Search for a target static permittivity among crystals that contain scandium

I was looking for one among 11 crystals that contain scandium with a static permittivity of 43.93, to within 1.00. Each candidate was calculated in turn in VASP using LDA. The band gap of each candidate was already known from earlier calculations:

\begin{tabular}{lrr}
\hline
candidate & structure & band gap (eV) \\
\hline
Ba2ScTaO6 & Fm-3m & 3.067 \\
ScAlInN3 & P3m1 & 1.583 \\
LaScO3 & P-6m2 & 1.381 \\
YScGaN3 & P3m1 & 0.653 \\
ScGaN2 & R-3m & 1.297 \\
ScInN2 & Pmmn & 1.681 \\
ScAlO3 & R3c & 4.727 \\
ScAlO3 & R32 & 4.338 \\
YScInN3 & P3m1 & 1.064 \\
ScHF2 & P4/mmm & 2.744 \\
La2ScAlO6 & R-3 & 4.377 \\
\hline
\end{tabular}

For crystals that contain scandium, a larger band gap had mostly gone with a lower static permittivity in earlier results. I chose candidates with that in mind.

1. First I calculated Ba2ScTaO6. Its static permittivity was 38.49.
2. The result fell short, so the next pick was ScHF2, which has a smaller band gap (2.744 eV). That gave 9.36.
3. The step to ScHF2 led away from the target, against expectation, so the band gap did not tell the whole story. The search continued. Since the value was too low, I went for YScGaN3, with a smaller band gap of 0.653 eV. It came out at 47.97.
4. From a linear estimate based on the last two results, the target corresponded to a band gap of roughly 0.872 eV. The closest remaining candidate was YScInN3, at 1.064 eV, which gave 43.78.

That matched the target of 43.93 within the tolerance, which made this crystal the answer.